## Searching crystals with the Heusler structure for a wanted minimum optical phonon frequency

The task is to pick, from 13 crystals with the Heusler structure, one with a minimum optical phonon frequency of 61.1 cm⁻¹, allowing 5.0 cm⁻¹ either way. The minimum optical phonon frequency of each candidate is calculated with PBEsol in VASP 6.6.1, one at a time.

The mean atomic mass is already known for every candidate and is listed in the table below.

```
candidate,mean atomic mass (u)
ScGaPt2,126.2
LiGa2Pd,63.2
TiAlRu2,69.2
HfInAu2,171.8
SrTlHg2,173.3
LiGa2Ru,61.9
Ni2CuSi,52.3
ScAlNi2,47.3
NbAlNi2,59.3
CuPd2Ge,87.3
TaZn2Ru,103.2
LiMg2Pt,62.7
ScInAu2,138.4
```

For crystals with the Heusler structure, earlier results show that the mean atomic mass and the minimum optical phonon frequency mostly move in opposite directions, so that a higher mean atomic mass goes with a lower minimum optical phonon frequency. We used this trend to pick the next candidate.

We begin the search with LiMg2Pt and obtain a minimum optical phonon frequency of 162.4 cm⁻¹.

This is too high, so we next take a crystal with a higher mean atomic mass: SrTlHg2, whose mean atomic mass is 173.3 u. It gives 60.0 cm⁻¹.

This crystal is therefore the one we set out to find, with 61.1 cm⁻¹ as the target, and no further candidates needed checking.